## Effect of biaxial strain in the (010) plane on the band gap of ZrHf3O8 (C222)

The question is which biaxial strain in the (010) plane brings the band gap of ZrHf3O8 (C222) to 4.10 eV, within 0.02 eV. It is answered with PBEsol in VASP. The data set covers -1, 0, +1 and +2 % and no other settings.

We start at 0 %. This gives 4.21 eV. The result is above the target. A second run at +2 % shows the direction. It gives 3.96 eV. A linear estimate places the target at about +0.9 %. So the next run is at +1 %, which gives 4.09 eV. The target is met within the tolerance. The search ends after three runs.